Let us ask at what pressure the band gap of InBSbP (R3m) equals 0.361 eV, allowing a tolerance of 0.007 eV. The answer comes from calculations with PBEsol, made in Elk. Calculations are available only at the following settings: 0, 1.5, 3 and 6 GPa.

The first run, at 0 GPa, gives 0.395 eV. A value that is too high at the very edge of the range leaves only one side to search. Of the settings on that side, 1.5 GPa comes next. It gives 0.361 eV. The target of 0.361 eV is thus met within the tolerance, and the search ends.